Search over share of C replaced by Ge for a chosen volume per atom of SiC (zinc blende)

For SiC (zinc blende), the share of C replaced by Ge that gives a volume per atom of 10.02 Å³, within 0.50 Å³, is sought with PET-OMAD-S calculations in UPET. Only the settings 0, 25, 50, 75 and 100 % are available for runs.

At 100 %, the result is 21.20 Å³. The first run used the extreme setting and gave a value that is too high, so only settings on one side remain. The next is 75 %, which gives 17.91 Å³. On a straight line through the last two points, the target lies at about 15 %. A run at the nearest setting, 25 %, gives 12.65 Å³. Going further in the same direction, to 0 %, gives 10.34 Å³. That is close enough to 10.02 Å³, within tolerance, so no further run is made.